Among 12 crystals that contain silicon, we searched for one with a density of 5.81 g/cm³, within 0.20 g/cm³, calculating the density with LAK in VASP 6.6.1 for one candidate at a time.

The table below gives the known mean atomic mass of each candidate.

| candidate | structure | mean atomic mass (u) |
|---|---|---|
| ZrTiSiGe | Pmmm | 60.0 |
| Ca2TiSiO6 | P4/mmm | 25.2 |
| HfTiSi2 | Cmmm | 70.6 |
| HfTi2SiC4 | P3m1 | 43.8 |
| SiO2 | C222_1 | 20.0 |
| Ni2Mo3Si10 | I4/mmm | 45.7 |
| Zr2HfTiSi4 | Pmm2 | 65.1 |
| CoPd2PtSi4 | Pm | 72.4 |
| WSi | Cmmm | 106.0 |
| PdSi2 | fluorite | 54.2 |
| TiSiO4 | Cmmm | 23.3 |
| TiSi | I-4m2 | 38.0 |

The selection relied on a trend observed earlier for crystals that contain silicon: where the mean atomic mass was higher, the density was mostly higher as well. The search started with Ni2Mo3Si10 and obtained 5.19 g/cm³. The result fell short of the target, so a candidate with a higher mean atomic mass was calculated next. For PdSi2, with 54.2 u, the result was 5.49 g/cm³. A straight line through the last two results placed the target at a mean atomic mass of about 63.3 u. Of the remaining candidates, Zr2HfTiSi4 came closest, with 65.1 u, and gave 6.13 g/cm³. From a straight line through the two latest results, the target was expected near a mean atomic mass of 59.6 u. We therefore calculated ZrTiSiGe, with 60.0 u, and obtained 5.69 g/cm³. This crystal was accordingly the one sought, and no further candidates were examined after four runs.